The goal is to find the strain along [0001] under uniaxial stress at which the mean nearest-neighbour distance for Ni3Sn2S2 (R-3m) comes to 2.316 Å, within 0.001 Å. I ran r2SCAN calculations in the unnamed code at several settings. Runs are limited to -2.4, -1.2, 0, +1.2 and +2.4 %, and no other settings are available.

Starting at 0 %, the result is 2.325 Å. As the value is too high and stretching a crystal usually moves its atoms apart, the search shifts to -1.2 %. That run gave 2.320 Å. Drawing a straight line through the last two results puts the target at roughly -2.2 %. The closest available setting, -2.4 %, gives 2.316 Å. This one is inside the tolerance, which ends the search.